### Reaching a target lattice parameter c in Al2AsP (R3m) by adjusting the share of P replaced by Sb

The target is a lattice parameter c of 20.7596 Å for Al2AsP (R3m), with a tolerance of 0.0700 Å. Runs with PBE in VASP are made at different values of the share of P replaced by Sb until it is met. The accessible settings are limited to 0, 33.3, 66.7 and 100 %.

The initial run is made at 0 % and gives 19.4655 Å.

The opening run, at an outermost setting, returned a value below the target. All remaining candidates lie on one side of it. The search continues with 33.3 %, which gives 19.8549 Å.

The value moved toward the target but did not reach it. A run further along, at 66.7 %, gives 20.2895 Å.

The last step went the right way but not far enough. The next run is at 100 %, further on. It gives 20.7721 Å.

The target of 20.7596 Å is thus met within the tolerance. The search ends after four runs.